# Search among crystals of three elements for a target elastic constant C12

This section describes how I searched 10 crystals of three elements for an elastic constant C12 of 36.39 GPa (within 3.00 GPa), computing the elastic constant C12 for each candidate in turn with PBEsol in VASP.

For reference, the candidates and their mean nearest-neighbour distance, known from earlier calculations, are:

```
candidate     structure  mean nearest-neighbour distance (Å)
Sr6GeO8           Fm-3m                                 2.27
In2AuPd2           P3m1                                 2.67
KYSe2              R-3m                                 2.96
YOF                R-3m                                 2.30
Cd3Te2S           I-4m2                                 2.68
Ti3AlB            Pm-3m                                 2.29
Al2CdTe4          P-42m                                 2.67
MgAgP      half-Heusler                                 2.62
Rb4TiSe4          P-43m                                 2.85
La3TlC            Pm-3m                                 2.80
```

Earlier results for crystals of three elements show that those with a larger mean nearest-neighbour distance mostly have a lower elastic constant C12. I used this to guide the choice of the next candidate.

1. The elastic constant C12 of Rb4TiSe4, the first candidate, is 7.67 GPa.
2. To raise the result, I turned to In2AuPd2, which has a smaller mean nearest-neighbour distance of 2.67 Å. Its result is 112.08 GPa.
3. The last two results, joined by a straight line, point to a mean nearest-neighbour distance of about 2.80 Å. Among those left, La3TlC is closest, at 2.80 Å. It yields 33.80 GPa.

This crystal is therefore the one I was looking for.